For AlGa7As5P3 (Cm), the in-plane stress should be 1.06 GPa, within 0.20 GPa. Which biaxial strain in the (001) plane gives this? PET-OMAD-S+D3(BJ) calculations in UPET 0.3.1 are used to find out. Runs are possible only at -1.6, -0.8, +0.8 and +1.6 %.

The first run is at -0.8 %. It gives -1.02 GPa.
At this point the value is too low. The next setting follows from a known fact: more stretching needs more tensile stress. So we take +0.8 %. This gives 1.04 GPa.
This is within the tolerance of the target value. We stop here after two runs.